At which share of Au replaced by Co does the lattice parameter a of Au (fcc) come to 3.515 Å, within a tolerance of 0.030 Å? To answer this, a series of PET-OMat-S calculations was run in UPET. Calculations are available only at 0, 25, 75 and 100 %, so the answer can be given only in terms of these settings.

The first run, at 75 %, gives 3.700 Å. The value lies above the target, but one run alone cannot show which way to go, and a second run at 0 % therefore follows. It gives 4.155 Å. Since the step went in the wrong direction, a run on the opposite side, at 100 %, follows. It gives 3.516 Å. With this value inside the tolerance, the search is complete, having taken three runs in total.